Pressure as a route to a target volume per atom in Ta3VO10 (Pm)

The pressure is varied until the volume per atom of Ta3VO10 (Pm) comes to 12.699 Å³, within 0.030 Å³. The runs use PBEsol in the unnamed plane-wave code. A run can be set up at 0, 2.5, 5 and 10 GPa, but not at any other setting.

The first run, at 2.5 GPa, gives 13.150 Å³. So far the result is too high. It is known that pressure lowers the volume per atom. This points to 5 GPa as the next setting, which gives 12.994 Å³. By a linear estimate from the last two runs, the target lies at about 9.7 GPa. The next run uses the nearest setting, 10 GPa, and gives 12.714 Å³. This is within the tolerance. The search is complete.